For Al3GaO6 (R-3), find the biaxial strain in the (0001) plane that gives an in-plane stress of -12.0 GPa, within 1.0 GPa. Method PBEsol, program VASP 6.6.1. Runs are possible only at -2, -1, +1 and +2 %.

Start at +1 %, giving 5.2 GPa.
The value is too high. Since more stretching needs more tensile stress, the next setting is -2 %, which gives -11.5 GPa.
This lies within tolerance. No further runs are needed.